Crystal selection by Young's modulus among crystals that contain lanthanum

Among 13 crystals that contain lanthanum, a crystal with a Young's modulus of 192.8 GPa (tolerance 6.0 GPa) is sought. Each candidate is calculated separately with SevenNet-l3i5 in SevenNet. Table: formation energy of each candidate, taken from earlier calculations.

| candidate | structure | formation energy (eV/atom) |
|---|---|---|
| LaTaSiGeO8 | I-4m2 | -2.55 |
| KLaZr2O6 | Pmm2 | -3.14 |
| ThLaPt4Si4 | Cmmm | -1.05 |
| NaLaIrO4 | I4mm | -1.83 |
| NaLaTi2O6 | P4/mmm | -3.04 |
| Ca2LaRuO6 | R-3 | -2.37 |
| La2ScGaO6 | Fm-3m | -2.99 |
| La4Se3N2 | Pnnm | -1.89 |
| LaSeO | Cmce | -2.63 |
| La2ScAlO6 | R-3 | -3.40 |
| LaAl2BiO6 | Fm-3m | -2.66 |
| LaFeSe3 | cubic perovskite | -0.87 |
| LaYBe2O5 | Cc | -3.11 |

The choice is guided by earlier results for crystals that contain lanthanum: in these, the Young's modulus is mostly lower where the formation energy is higher. The search begins with LaFeSe3, which gives 54.3 GPa. To raise the result, LaSeO is chosen, whose formation energy is lower (-2.63 eV/atom). Its value is 84.0 GPa. Below target. Selecting a lower formation energy: La2ScAlO6, formation energy -3.40 eV/atom, result 194.9 GPa. The search is complete: the crystal sought has been identified after three runs.